The question addressed was at which biaxial strain in the (0001) plane the strain normal to the plane of HfSnSe3S (P3m1) attains 0.65 %, within 0.10 %. It was answered by r2SCAN+D3(BJ) calculations performed with VASP 6.6.1. The accessible settings are restricted to -2, -1, +1 and +2 %, and no runs are possible at any other value.

The first run, at +1 %, gave -0.61 %. So far the result is too low. It is known that a crystal that is stretched in a plane usually gets thinner across it. Accordingly, -1 % is chosen as the next setting, and 0.58 % is obtained. This lies within the tolerance, and the search is ended.